The task is to find the pressure that brings the volume per atom of Si2GeSn3N8 (Pm) to 13.064 Å³, within 0.030 Å³. Each run is a calculation with PET-MAD-S 1.6 in UPET. Runs are possible only at the settings 0, 2, 4 and 6 GPa.

The first run is at 0 GPa. It gives 13.498 Å³. Physics helps here: pressure lowers the volume per atom. The current value is too high. So we move to 2 GPa. Its result is 13.275 Å³. A straight line through the last two runs reaches the target at about 3.9 GPa. The nearest available setting is 4 GPa. It gives 13.072 Å³. The tolerance is met. The search took three runs.